**Tuning the mean nearest-neighbour distance of Sr3HfTi2O9 (P4/mmm) by pressure**

At which pressure does the mean nearest-neighbour distance of Sr3HfTi2O9 (P4/mmm) reach 2.076 Å, within 0.002 Å? Calculations with r2SCAN in the unnamed code answer this. The available settings are limited to 0, 4, 8, 12 and 16 GPa.

The first run, at 4 GPa, gives 2.112 Å. It is known that pressure usually brings the atoms closer together. The value so far being too high, 12 GPa was chosen next and gave 2.087 Å. A straight line through the last two runs reaches the target at about 15.5 GPa. The nearest available setting, 16 GPa, gives 2.076 Å. This meets the target of 2.076 Å within the tolerance, and the search stops after three runs.